# Screening of crystals of space group P3m1 for a target elastic constant C13

An elastic constant C13 of 20 GPa, within 3 GPa, is sought among 17 crystals of space group P3m1. For this purpose, the candidates are calculated individually with Quantum ESPRESSO at the PBE level.

Values of mean nearest-neighbour distance from earlier calculations are given below for all candidates.

| candidate | mean nearest-neighbour distance (Å) |
|---|---|
| ScInN2 | 2.128 |
| SiGe | 2.415 |
| LiAgF2 | 1.955 |
| MgZn2HgS4 | 2.412 |
| YScInN3 | 2.330 |
| MgZn2CdO4 | 2.014 |
| AlGa2As2P | 2.432 |
| Mg3Te2Se | 2.703 |
| Zn4TeSe2S | 2.462 |
| AlIn2AsP2 | 2.519 |
| MgGeN2 | 1.893 |
| GaInP2 | 2.437 |
| AlGa2N3 | 1.935 |
| Al3SbAsP | 2.468 |
| AlGa2AsP2 | 2.402 |
| GaAlAs2 | 2.483 |
| GaIn2Sb3 | 2.783 |

Candidates were chosen with reference to earlier results for crystals of space group P3m1, which show that a larger mean nearest-neighbour distance mostly goes with a lower elastic constant C13. The search is started with AlGa2AsP2, which gives 34 GPa. With the result above the target, AlIn2AsP2 is selected next for its larger mean nearest-neighbour distance of 2.519 Å. This yields 33 GPa. As the value exceeds the target, a candidate with a larger mean nearest-neighbour distance is chosen, namely Mg3Te2Se (2.703 Å), which yields 24 GPa. A crystal with a larger mean nearest-neighbour distance is required because the result lies above the target. GaIn2Sb3, with a mean nearest-neighbour distance of 2.783 Å, is calculated next and gives 21 GPa. This crystal is thus the one sought, and no further candidates were calculated. In total, four runs were made.